You want to know which of 15 crystals that contain caesium comes to a minimum direct gap of 5.75 eV, give or take 0.20 eV. I work through them one at a time with HSEsol in VASP. For the structures, I rely on relaxations done with PBE before the present calculations. I start from the known mean atomic mass of the candidates, listed here.

```
candidate                   mean atomic mass (u)
CsH (CsCl type)                            66.96
Cs2InAgBr6 (Fm-3m)                         96.79
CsBiTeSe (Pmm2)                           137.12
Cs4TaBiCl12 (P-3m1)                        74.83
CsInWMoO8 (P3m1)                           54.63
CsNaF2 (R-3m)                              48.47
Cs4PbCl6 (R-3c)                            86.50
CsRbHf2Cu2N4 (I-42m)                       75.85
CsPbI3 (Pnma)                             144.16
Cs2TiF6 (P-3m1)                            47.52
CsCaCl3 (cubic perovskite)                 55.87
Cs4TaBiF12 (P-3m1)                         63.86
Cs4TaBiBr12 (P-3m1)                       104.47
Cs2AlAgBr6 (Fm-3m)                         88.01
CsCl (rock salt)                           84.18
```

Among crystals that contain caesium, a higher mean atomic mass mostly goes with a smaller minimum direct gap, according to earlier results. That guides which candidate I try. My first calculation is for Cs2TiF6 and gives 6.93 eV. Since the result lies above the target, I pick Cs4TaBiF12, whose mean atomic mass is higher at 63.86 u. It gives 4.40 eV. The linear estimate from the last two results points to a mean atomic mass of about 55.14 u. CsInWMoO8 is nearest among those left, with 54.63 u, and comes out at 5.69 eV. It falls within the tolerance, so this crystal is the one, found after three runs.